**Finding a crystal of chosen mean nearest-neighbour distance among crystals that contain palladium**

Calculations with PBEsol in VASP 6.6.1 are run on one candidate at a time to find which of 16 crystals that contain palladium has a mean nearest-neighbour distance of 2.7325 Å, within 0.0200 Å. The table gives the known mean atomic mass for every candidate.

| candidate | structure | mean atomic mass (u) |
|---|---|---|
| Ni3Pd2Pt3 | Pmmm | 122 |
| Al4Ni3Pd | P4/mmm | 49 |
| In3Au2Pd | Cmmm | 141 |
| PdPtS2 | Pmm2 | 91 |
| Ni2PdPtSiGe3 | Pm | 83 |
| Ni4Pd3SiGe4 | I4mm | 73 |
| Mn2FeNi4Pd | P-4m2 | 63 |
| CuPdSb2 | P-3m1 | 103 |
| Ni2Pd7Sn2Sb | P-3m1 | 102 |
| Ni3Pd | Cmmm | 71 |
| Mn3Pd | Imm2 | 68 |
| Pd5Ru2Si2Ge2 | P3m1 | 85 |
| Sr2PdSe3 | Immm | 86 |
| HgPdO2 | P2_1/c | 85 |
| NiAuPd2Ge2 | P-6m2 | 102 |
| Pd3Bi2Te2 | R-3m | 142 |

Earlier results suggest that, within crystals that contain palladium, the mean nearest-neighbour distance is mostly larger where the mean atomic mass is higher. This informs the next choice.

1. A first calculation, for Al4Ni3Pd, gives 2.5039 Å.
2. As the value is below the target, Pd5Ru2Si2Ge2 is chosen next for its higher mean atomic mass of 85 u. It yields 2.4782 Å.
3. Contrary to the rule of thumb, the result for Pd5Ru2Si2Ge2 moves away from the target, so the mean atomic mass is only a rough guide. The search continues. As the value is below the target, Ni3Pd2Pt3 is chosen next for its higher mean atomic mass of 122 u. It yields 2.6106 Å.
4. That is too low. The next candidate has a higher mean atomic mass: In3Au2Pd (141 u), which gives 2.7424 Å.

The result is close enough to the target, and the search among crystals stops here.